The aim is to identify which of 14 crystals that contain praseodymium has a net spin moment per atom of 0.46 μB, to within 0.03 μB. The net spin moment per atom is calculated with PBEsol in VASP, one candidate at a time. Values of the density of states near the Fermi level, obtained in earlier calculations, are available for all candidates and are given below.

| candidate | structure | DOS within 0.2 eV of the Fermi level (states/eV per atom) |
|---|---|---|
| PrN | rock salt | 3.4 |
| PrAs | rock salt | 3.7 |
| Pr2SO2 | P-3m1 | 2.5 |
| Pr2SnPb2 | P4/mbm | 3.6 |
| Pr2SeO2 | P-3m1 | 2.6 |
| PrFeNi4 | P-6m2 | 2.5 |
| PrNi2B2C | I4/mmm | 1.7 |
| KPrH2 | P-3m1 | 1.9 |
| PrBi2IO4 | P4/mmm | 1.0 |
| PrGa3Pt | I-4m2 | 1.8 |
| NaPrS2 | R-3m | 2.0 |
| Pr2CuS4 | I4/mmm | 2.4 |
| PrO | rock salt | 3.4 |
| PrRu3B2 | P6/mmm | 1.2 |

Among crystals that contain praseodymium, a higher density of states near the Fermi level has generally been found to accompany a larger net spin moment per atom in earlier results. The selection of candidates is guided accordingly.

For Pr2CuS4, the first crystal considered, the net spin moment per atom comes out as 0.54 μB.

Since the result exceeds the target, the next candidate is chosen with a lower density of states near the Fermi level. This is NaPrS2, with a density of states near the Fermi level of 2.0 states/eV per atom, and its calculation yields 0.50 μB.

A straight line through the last two results places the target at a density of states near the Fermi level of about 1.6 states/eV per atom. Of the remaining candidates, PrNi2B2C comes nearest, with 1.7 states/eV per atom, and it gives 0.35 μB.

Linear estimation from the two latest results indicates a density of states near the Fermi level of about 1.9 states/eV per atom. Of those remaining, KPrH2 (1.9 states/eV per atom) is the nearest, and it gives 0.65 μB.

Drawing a straight line through the two most recent results, the target corresponds to a density of states near the Fermi level of roughly 1.8 states/eV per atom. Among the candidates left, PrGa3Pt, with 1.8 states/eV per atom, lies closest, and its calculation gives 0.44 μB.

For PrGa3Pt, the result of 0.44 μB meets the target of 0.46 μB, so the search concludes after five runs.